# Finding a wanted effective hole mass among crystals that contain phosphorus

The search covers 11 crystals that contain phosphorus. The goal is an effective hole mass of 0.6 mₑ within 0.1 mₑ, calculated for each candidate in turn with HSE06 in VASP.

Earlier calculations give the minimum direct gap for every candidate. We collect these values in the following table.

```json
[
  {"candidate": "CdP2", "structure": "Pna2_1", "minimum direct gap (eV)": 2.5},
  {"candidate": "Al2Ga4As3P3", "structure": "P3m1", "minimum direct gap (eV)": 1.8},
  {"candidate": "Ba2Ca2BiPS", "structure": "I4mm", "minimum direct gap (eV)": 1.0},
  {"candidate": "CsZnP", "structure": "P-6m2", "minimum direct gap (eV)": 1.5},
  {"candidate": "Cd2SiSnP4", "structure": "I-4", "minimum direct gap (eV)": 2.0},
  {"candidate": "MgPbP2", "structure": "I-42d", "minimum direct gap (eV)": 1.1},
  {"candidate": "AgAu2PSe4", "structure": "I-42m", "minimum direct gap (eV)": 0.4},
  {"candidate": "Mg2PN3", "structure": "Cmc2_1", "minimum direct gap (eV)": 5.8},
  {"candidate": "AlInP2", "structure": "P3m1", "minimum direct gap (eV)": 2.5},
  {"candidate": "Li2AgPSe4", "structure": "I-42m", "minimum direct gap (eV)": 2.7},
  {"candidate": "InPF6", "structure": "R-3", "minimum direct gap (eV)": 6.1}
]
```

We pick candidates with a simple rule that holds for crystals that contain phosphorus: a larger minimum direct gap usually comes with a larger effective hole mass.

The search begins with Li2AgPSe4. The calculation yields an effective hole mass of 0.9 mₑ.

The result lies above the target. You move to a smaller minimum direct gap and pick Cd2SiSnP4 (2.0 eV), which yields 0.3 mₑ.

To raise the value, you take CdP2, with a larger minimum direct gap (2.5 eV), and obtain 0.6 mₑ.

The value is close enough to 0.6 mₑ, so this crystal is the answer.